## Screening crystals of space group Cm for a target formation energy

The question is which of 10 crystals of space group Cm has a formation energy of -0.668 eV/atom, within 0.020 eV/atom. I calculate the formation energy for one candidate at a time with PBEsol+D3 in SIESTA 5.4.2.

The table below lists the mean nearest-neighbour distance of each candidate, taken from earlier calculations.

| candidate | mean nearest-neighbour distance (Å) |
|---|---|
| In8SeS7 | 2.550 |
| Sb4Se3S3 | 2.748 |
| AlGa2In3N6 | 1.968 |
| Ga4SbAs4P | 2.454 |
| Ga2PN | 2.075 |
| CdHg2Te3 | 2.793 |
| Zn2SeS | 2.342 |
| MgZnO2 | 1.967 |
| Ga6SbAs2P3 | 2.394 |
| Mg3Cd4Te6Se | 2.708 |

Earlier results for crystals of space group Cm show that those with a larger mean nearest-neighbour distance mostly have a higher formation energy. I use this to guide the choice of the next candidate. For the first candidate, CdHg2Te3, the result is -0.141 eV/atom. The value is above the target. I move to Ga4SbAs4P, whose mean nearest-neighbour distance is smaller (2.454 Å), and obtain -0.132 eV/atom. With Ga4SbAs4P, the value moved away from the target. This shows that the mean nearest-neighbour distance is not the only thing that counts. I continue. With the result above the target, I go to a smaller mean nearest-neighbour distance and calculate Zn2SeS (2.342 Å). It gives -0.675 eV/atom. This is the crystal sought. The search is complete.